Among 12 crystals of space group P6_3/mmc, which one has a band gap close to 4.96 eV? We accept anything within 0.20 eV. Each run is an HSE06 calculation in the unnamed code.

For each candidate, the mean atomic mass is already known. Here it is:

```
candidate,mean atomic mass (u)
KBr,59.5
SrO,51.8
N,14.0
SnTe,123.2
Ge,72.6
KCl,37.3
PbTe,167.4
MoS2,53.4
SrTe,107.6
NaH,12.0
RbBr,82.7
BaTe,132.5
```

For crystals of space group P6_3/mmc, a higher mean atomic mass mostly goes with a smaller band gap. That is what earlier results show. So it guides which candidate we pick.

We calculate PbTe first and get 1.56 eV. The value is below the target. Next comes a crystal with a lower mean atomic mass: SrTe, at 107.6 u. Its result is 2.91 eV. The last two results define a straight line. That line reaches the target near a mean atomic mass of 16.8 u. So we take N, at 14.0 u, and get 9.37 eV. Draw a straight line through the last two results. It puts the target at a mean atomic mass of about 77.9 u. Of the crystals left, RbBr comes nearest, at 82.7 u. It gives 5.17 eV. Start with the rule that guided the search. Combined with our results, it says the mean atomic mass should lie between 82.7 u and 107.6 u. Then compare that with the candidates still untried. There is no overlap. The nearest we came was 5.17 eV, for RbBr. So we stop here without finding the crystal we wanted.